The question is at which strain along [0001] under uniaxial stress the density of LaYAl2O6 (R32) reaches 5.95 g/cm³, to within 0.01 g/cm³. We answer it by calculation with PBEsol in VASP. It is worth stating the constraint explicitly: the only settings available for runs are -1.2, 0, +1.2 and +2.4 %.

Starting at 0 %, we find 6.00 g/cm³.

The value so far is too high. Since stretching a crystal usually lowers its density, the next setting should lie on the side this indicates, and so we take +1.2 %, which gives 5.95 g/cm³. That meets the tolerance, and we can stop after two runs.